**Selection from crystals of four elements on the basis of effective hole mass**

We require a crystal, from 13 crystals of four elements, whose effective hole mass is 1.52 mₑ (tolerance 0.05 mₑ). Each candidate is calculated in turn with SIESTA 5.4.2 at the PBEsol level. The band gap of each candidate is known from earlier calculations and is listed below.

| candidate | structure | band gap (eV) |
|---|---|---|
| Al2In4AsP5 | Pmm2 | 1.12 |
| AlGa2As2P | I-4m2 | 1.38 |
| GaAgHg2S4 | Pmn2_1 | 0.37 |
| HfPbSO2 | P4/mmm | 1.32 |
| Zn3Cd2Se2S3 | R3m | 1.33 |
| AlBSbAs | P3m1 | 0.61 |
| Sr2SiCN4 | C2/m | 1.43 |
| Zn2Hg2SnS5 | Imm2 | 0.86 |
| LuY2ScO6 | P-6m2 | 3.01 |
| Y2ScInN4 | I-4m2 | 0.70 |
| MgCdSeS | P3m1 | 1.71 |
| TiGe2SnO8 | Cmm2 | 1.47 |
| HfSi2GeO8 | P2/m | 1.81 |

Earlier results for crystals of four elements show that those with a larger band gap mostly have a larger effective hole mass. This guides the choice of candidates.

Y2ScInN4 was calculated first and gives 0.41 mₑ. This is below the target, so a crystal with a larger band gap was chosen next: HfSi2GeO8, whose band gap is 1.81 eV. It gives 1.50 mₑ. That identifies the crystal sought. The search is complete after two runs.